Calculations at the PBEsol level in VASP 6.6.1 are used here to find at which strain along [001] under uniaxial stress the minimum direct gap of GeO2 (rutile) equals 1.402 eV, within 0.020 eV. At present, the calculations can be carried out at -1.5, -0.75, 0, +0.75 and +1.5 % only.

A first run at -1.5 % comes out at 1.723 eV. Starting from an end setting gave a result that is too high. The search therefore proceeds in the one direction left open, to -0.75 %, where the result is 1.641 eV. Next, +1.5 % is chosen as the setting nearest to +1.44 %, where a straight line through the last two runs meets the target. It gives 1.405 eV. Here the result falls within the tolerance around the target 1.402 eV, and the search ends.

Below, the runs described in this report are given in the order in which they were performed.

```
strain (%),minimum direct gap (eV)
-1.5,1.723
-0.75,1.641
1.5,1.405
```